# Adjusting pressure to reach a chosen minimum direct gap in ZrSnSe2S2 (P-4)

Question: at which pressure does the minimum direct gap of ZrSnSe2S2 (P-4) reach 0.81 eV, within 0.01 eV? Calculations with LDA in CP2K are used to find out. Before these calculations, all structures had been relaxed using r2SCAN. Runs can be done only at 0, 1.5, 3, 4.5 and 6 GPa.

The first setting tried is 0 GPa, which gives 1.03 eV. First run used the outermost setting, and the value was too high. That leaves settings on one side only. Next: 3 GPa, which gives 0.87 eV.

A straight line through the last two runs reaches the target at about 4.1 GPa. The nearest available setting is 4.5 GPa, which gives 0.81 eV. That is within the tolerance of the target, so the search stops here.